We sought the strain along [0001] under uniaxial stress at which the band gap of Ge3N4 (P6_3/m) reached 3.15 eV to within 0.01 eV, using GLLB-SC calculations in GPAW 26.7.0. The geometries used here came from an earlier relaxation with PBE. Only the settings 0, +0.8, +1.6 and +2.4 % were accessible to the calculations.

A first run at 0 % gave 3.28 eV. Because the first run, at an extreme setting, already gave a value that was too high, the search could only move in one direction. +1.6 % came next and gave 3.15 eV. It was within the tolerance, so the search stopped there.